Finding the pressure that gives ZrHfPb2O6 (P4/mmm) its wanted mean nearest-neighbour distance

The aim is to find the pressure at which ZrHfPb2O6 (P4/mmm) attains a mean nearest-neighbour distance of 2.1587 Å, to within 0.0030 Å. Calculations with LDA in VASP 6.6.1 provide the answer. Only the settings 0, 4, 8, 12 and 16 GPa enter the calculations, so the answer must come from among them.

The search starts at 0 GPa, where the result is 2.2117 Å. The current result is too high, and pressure usually brings the atoms closer together. The next run therefore uses 4 GPa and yields 2.1972 Å.

The linear estimate from the last two runs points to about 14.6 GPa. We run the nearest available setting, 16 GPa, and obtain 2.1599 Å. The value now falls within the tolerance, which ends the search after three runs.